**Finding a crystal with a wanted lattice parameter a among crystals of the Cu3Au type**

We calculate the lattice parameter a of 10 crystals of the Cu3Au type with MS2 in GPAW 26.7.0, one candidate at a time, until one comes within 0.0200 Å of 3.8660 Å.

We already have the mean atomic mass of all candidates. Here it is:

```
candidate,mean atomic mass (u)
Zr3Cu,84.3
MnNi3,57.8
Ni3Ge,62.2
ZnPt3,162.7
InPt3,175.0
Pt3Sn,176.0
MnPt3,160.0
Fe3Ge,60.0
CuPt3,162.2
Cu3Pt,96.4
```

In earlier results for crystals of the Cu3Au type, the lattice parameter a was mostly larger where the mean atomic mass was higher. We use that to pick the next candidate.

First up is InPt3. The calculation gives a lattice parameter a of 3.9830 Å. The result is above the target. Next is MnPt3, whose mean atomic mass is lower at 160.0 u, and it comes out at 3.8785 Å. That matches 3.8660 Å within the tolerance, so this crystal is the one, found after two runs.